For NbBi (I4_1md), the question was at which biaxial strain in the (001) plane its density would equal 10.627 g/cm³, within 0.010 g/cm³. It was answered with PW91 calculations run in GPAW 26.7.0. No runs were possible at settings other than -1.6, -0.8, 0, +0.8 and +1.6 %.

At −0.8 %, the first result was 10.849 g/cm³. The last value was too high. The next setting, +0.8 %, was taken from the side indicated by the fact that stretching a crystal usually lowers its density, and the run gave 10.707 g/cm³.

The straight line through the two latest points met the target at about +1.70 %. At +1.6 %, the nearest available setting, the result was 10.624 g/cm³. That value was close enough to 10.627 g/cm³, and the search stopped there, having taken three runs.